Screening crystals of three elements for a target shear modulus

Using PBEsol in the unnamed plane-wave code, I went through 11 crystals of three elements one at a time to find one with a shear modulus of 104.7 GPa, allowing 6.0 GPa. Values of volume per atom for all candidates were available from earlier calculations, as follows:

| candidate | structure | volume per atom (Å³) |
|---|---|---|
| Nb2Fe3Mo | R-3m | 13.40 |
| MgHfF6 | R-3 | 15.80 |
| TaMoC2 | Pmm2 | 10.72 |
| Al5PtW2 | P4/mmm | 14.99 |
| TiAl2Pt | P4/mmm | 15.04 |
| Al2HgTe4 | P-42m | 31.61 |
| TaMo3C4 | Pm-3m | 10.36 |
| La2Zr2O7 | Fd-3m | 14.07 |
| ZnCN2 | R-3m | 10.48 |
| TeSO6 | R-3 | 9.59 |
| Fe2RuSn | F-43m | 13.84 |

For crystals of three elements, a larger volume per atom had mostly gone with a lower shear modulus in earlier results. I chose candidates with that in mind. My first pick was TaMoC2, with a result of 185.9 GPa. Too high, so I moved to a larger volume per atom and tried MgHfF6, whose volume per atom is 15.80 Å³. The result was 36.3 GPa. A straight line through the last two results put the target at a volume per atom of about 13.48 Å³. Of the crystals left, Nb2Fe3Mo came nearest (13.40 Å³), and it gave 104.1 GPa. With this crystal inside the tolerance, the search was complete after three runs.